At which pressure does the maximum zone-centre phonon frequency without LO shift of ZnCdF4 (Cmmm) reach 594 cm⁻¹, within 4 cm⁻¹? Calculations with PBEsol+D3 in SIESTA 5.4.2 answer this. We can compute the crystal only at 0, 3, 6, 9 and 12 GPa.

The search opens at 9 GPa with a result of 574 cm⁻¹.

Too low. To find the direction, we add a run at 12 GPa and obtain 594 cm⁻¹. The value falls inside the tolerance around the target, which ends the search after two runs.